To find the biaxial strain in the (0001) plane that brings the mean nearest-neighbour distance of Cd3Hg3SeS5 (P3m1) to 2.515 Å, within a tolerance of 0.001 Å, a sequence of PET-OMAD-S calculations was run with UPET. Only the settings -3, -2, -1 and 0 % are accessible to the calculations, which restricts the comparison to these points.

A calculation at 0 % provides the starting value of 2.541 Å.

The result so far was too high, and since stretching a crystal usually moves its atoms apart, the next run used −1 %, which gave 2.533 Å.

A straight line through the last two runs reaches the target at about −3.2 %, and the nearest available setting, −3 %, gives 2.515 Å.

This lies within the tolerance, and the search ended there.